Target: a mean nearest-neighbour distance of 2.024 Å, within 0.030 Å, among 13 crystals that contain lead. Candidates were calculated one by one with MACE-MPA-0 in MACE.

The mean atomic mass is already known for each candidate:

```
candidate    structure  mean atomic mass (u)
HfAl2PbO6         Imm2                    54
CsSnPbCl5         Fmmm                    80
MgHfTiPbO6         R3m                    55
TiPbN2            R-3m                    71
BaCu4Pb3Te8       I4mm                   127
TaPb2BiO6         Amm2                    90
Sr2PbO3           Immm                    72
Ca2SnPbO6         C2/m                    50
Sr2Hf3PbO9      P4/mmm                    71
NbRuPb2O6       P4/mcc                    70
HfSnPb2O6          R3m                    81
Zr2HfPb3S9        P3m1                    85
La5AgPb3      P6_3/mcm                   158
```

Among earlier results for crystals that contain lead, those with a higher mean atomic mass mostly have a larger mean nearest-neighbour distance, which guides the choice here. Starting with Sr2PbO3, we obtain 2.330 Å. Too high. A lower mean atomic mass should help, so HfAl2PbO6 (54 u) comes next, giving 1.983 Å. From the last two runs, a linear estimate points to a mean atomic mass of about 56 u. MgHfTiPbO6, with 55 u, is closest among the rest and yields 2.013 Å. This meets the target of 2.024 Å, so it is the crystal in question.